Finding the pressure that gives Ta (bcc) a chosen volume per atom

At which pressure does the volume per atom of Ta (bcc) reach 17.43 Å³, within 0.02 Å³? We answer this with PBEsol calculations in ABINIT 10.8.3. The setting must come from the list 0, 1.5, 3 and 4.5 GPa, as these are the only values at which a run is possible.

At 0 GPa, the starting point, the calculation yields 17.67 Å³.

So far the value is too high. Given that pressure lowers the volume per atom, the search turns to 1.5 GPa, where the calculation yields 17.55 Å³.

A straight line through the two latest runs meets the target near 3.0 GPa. The closest setting on offer is 3 GPa. It returns 17.43 Å³.

With this value inside the tolerance, the search stops. It takes three runs in all.

For reference, the next table gathers all of these runs in the sequence in which they were performed.

| pressure (GPa) | volume per atom (Å³) |
|---|---|
| 0 | 17.67 |
| 1.5 | 17.55 |
| 3 | 17.43 |